We look for the biaxial strain in the plane normal to [001] that gives SrTiO3 (cubic perovskite) a volume per atom of 11.72 Å³, to within 0.02 Å³, using PBEsol in the unnamed plane-wave code. We can run the calculations only at -3, -1.2, -0.6 and 0 %.

We start at 0 % and get 11.78 Å³.

The current value is too high. Because stretching a crystal usually gives it more volume, the search continues with −0.6 % and gets 11.68 Å³. The target of 11.72 Å³ lies between the results for −0.6 % and 0 %, which are neighbouring settings, but neither result falls within the tolerance. The closest is −0.6 %, with 11.68 Å³. A straight line between the two results reaches the target at about −0.36 %. The search ends without a match.